A screen of crystals of space group Pm for a chosen band gap

The task is to find, among 11 crystals of space group Pm, a crystal with a band gap of 0.44 eV, within 0.10 eV. Each candidate is calculated in turn with HSE06 in VASP. The geometries used here come from an earlier relaxation with PBE.

The table below gives the known mean atomic mass of each candidate.

| candidate | mean atomic mass (u) |
|---|---|
| ScGa2BN4 | 31 |
| Al4Ga2Sb3As2P | 66 |
| AlGa3In4N8 | 50 |
| Al3GaAs2P2 | 45 |
| BaTiSO2 | 50 |
| TiSiSn2O8 | 37 |
| Al3Ga3Sb4As2 | 77 |
| Si5SnC6 | 28 |
| TiIr2WO8 | 62 |
| Li2Sb2SeS3 | 54 |
| Li4Mn3FeAs4O16 | 29 |

For crystals of space group Pm, earlier results suggest a simple guide: a higher mean atomic mass usually comes with a smaller band gap.

1. The first candidate is Si5SnC6, with a band gap of 1.76 eV.
2. With the result above the target, the next choice is Al3GaAs2P2, which has a higher mean atomic mass of 45 u. Its result is 2.16 eV.
3. With Al3GaAs2P2, the result went the wrong way, so the mean atomic mass clearly is not the whole story. We keep searching. Since the result is above the target, we pick a crystal with a higher mean atomic mass, namely Al4Ga2Sb3As2P (66 u). It gives 1.19 eV.
4. Too high. We move to Al3Ga3Sb4As2, whose mean atomic mass is higher at 77 u, and get 0.42 eV.

This crystal is the one we were looking for, and the search stops here.